Locating the strain along [100] under uniaxial stress that yields a desired mean nearest-neighbour distance for PdPtSiGe (Pm)

At which strain along [100] under uniaxial stress does the mean nearest-neighbour distance of PdPtSiGe (Pm) reach 2.452 Å, within 0.001 Å? We answer this with PBEsol calculations in VASP 6.6.1. Runs can be carried out only at -3, -2, -1 and 0 %, with no intermediate settings.

Starting from -2 %, the calculation gives 2.448 Å. The value obtained so far is too low. It is known that stretching a crystal usually moves its atoms apart, so the search moves to 0 % and obtains 2.458 Å. Linear estimation from the two latest runs gives about -1.2 %. The nearest available setting is -1 %, which returns 2.453 Å. This value falls inside the tolerance, which concludes the search.